Finding the biaxial strain in the (0001) plane that gives Al2SeS (P3m1) the density we want

The question here is simple: which biaxial strain in the (0001) plane gives Al2SeS (P3m1) a density of 2.89 g/cm³, to within 0.01 g/cm³? We answer it step by step with r2SCAN+D3(BJ) calculations in VASP. We are limited to a fixed set of settings here, namely 0, +1.5, +3 and +4.5 %, so no other values can be chosen.

Starting at 0 %, we obtain 2.95 g/cm³.

At the moment the value is too high. It helps to recall that stretching a crystal usually lowers its density. Following this, we choose +1.5 %, and the result is 2.89 g/cm³.

The result is close enough to the target value of 2.89 g/cm³, so no further runs are needed.